We looked among 10 films with (11-20) faces for one whose ionisation energy came to 4.77 eV, within 0.04 eV, calculating one candidate after another with HSEsol in VASP. Before these calculations, the crystal structures had been relaxed with r2SCAN. The table below shows the band gap for every candidate, taken from earlier calculations.

```
candidate          crystal structure             film  band gap (eV)
RbPb2AsBr2(11-20)              P-6m2            4.3 Å            1.9
MgZnO2(11-20)                   R-3m            7.5 Å            2.2
Si2Ge2SnC(11-20)                P3m1            7.6 Å            0.4
InAs(11-20)                 wurtzite           10.7 Å            1.4
Si2Ge(11-20)                    P3m1  3.9 Å, H-capped            2.8
Pb2TeS(11-20)                   R-3m            6.7 Å            0.2
CdO(11-20)                  wurtzite            5.5 Å            2.0
InCdSbS(11-20)                   R3m           11.0 Å            1.4
NaBeAs(11-20)               P6_3/mmc            5.7 Å            1.9
HgCdTe2(11-20)                  P3m1            6.9 Å            2.1
```

This rule held for films with (11-20) faces in earlier results: those with a larger band gap mostly had a higher ionisation energy. It shaped the order of the search. The first candidate was Si2Ge(11-20), with an ionisation energy of 5.49 eV. That was too high, so the next candidate had a smaller band gap: RbPb2AsBr2(11-20), with 1.9 eV. It gave 4.78 eV. This was the crystal in question, since its value lay within the tolerance of the target.